At what biaxial strain in the (001) plane does the in-plane stress of CrRh3 (Cu3Au type) come to −11.518 GPa, within 1.000 GPa? To answer this, we ran calculations with LDA in GPAW 26.7.0 at a sequence of settings. Only the settings -2, -1, +1 and +2 % were available for runs, and no values between them have been computed.

A first run at +1 % yielded 4.853 GPa. The value obtained so far was too high, and since more stretching needs more tensile stress, the search moved to −2 %, which gave −11.386 GPa. That is close enough to the target of −11.518 GPa, and no further runs were needed.